A crystal with a target band gap among crystals that contain tantalum

A band gap of 3.4 eV, within 0.2 eV, is the target. The 11 candidates are crystals that contain tantalum, and each is calculated individually with HSEsol in VASP 6.6.1. The structures were not relaxed at the level used here. They were relaxed beforehand with r2SCAN. For all candidates, the mean atomic mass is known in advance. It is listed in the following table.

| candidate | structure | mean atomic mass (u) |
|---|---|---|
| LaYTaNbO8 | P2 | 52.47 |
| LaTaO4 | P-4m2 | 63.98 |
| YScTaNbO8 | P2 | 44.64 |
| TaNbN2 | Pmm2 | 75.47 |
| YTaO4 | P-4m2 | 55.64 |
| ScTaO4 | C2/m | 48.32 |
| Ta3VO10 | Amm2 | 53.84 |
| TiTaMoC3 | P3m1 | 60.13 |
| Ba2TaAlO6 | Fm-3m | 57.86 |
| Sr2TaAlO6 | Fm-3m | 47.92 |
| Mg2TaAlO6 | Fm-3m | 35.25 |

Among crystals that contain tantalum, a higher mean atomic mass mostly goes with a smaller band gap, as earlier results show. The search uses this to choose the next candidate. The first calculation is for Sr2TaAlO6. It yields a band gap of 5.1 eV. Since the result lies above the target, a crystal with a higher mean atomic mass is taken next: Ba2TaAlO6, at 57.86 u, which gives 5.0 eV. The result is above the target. The next candidate, LaTaO4, has a higher mean atomic mass of 63.98 u and gives 3.4 eV. The target is reached with LaTaO4, which gives 3.4 eV, after three runs.